# Finding the biaxial strain in the (001) plane that gives VW3 (Cmmm) the wanted in-plane stress

The question is at which biaxial strain in the (001) plane the in-plane stress of VW3 (Cmmm) reaches 3.949 GPa, within 0.400 GPa. I answered it with PET-MAD-S 1.6 calculations in UPET. Runs are limited to -1, -0.5, +0.5 and +1 %, and no other settings are available.

The first setting tried is -0.5 %, which gives -2.089 GPa.

As the value is too low and more stretching needs more tensile stress, the search shifts to +1 %. That run gave 3.964 GPa. That sits within the tolerance of the target, so no further runs are needed. Total: two runs.